At which share of Gd replaced by Y does the lattice parameter a of Gd3SbC (Pm-3m) reach 4.953 Å, within 0.003 Å? I answer this question with calculations using MACE-MPA-0 in MACE 0.3.16. Calculations are available only at the following settings: 0, 33.3, 66.7 and 100 %.

I started the search at 66.7 %, where the value comes out as 4.910 Å. The value is below the target, and a single run does not show which way to go. A second calculation at 100 % gives 4.885 Å. The straight line through the previous two results meets the target near 9 %. I chose 0 % as the closest setting and obtained 4.953 Å. At 0 % the result, 4.953 Å, meets the target. The search is therefore complete after three runs.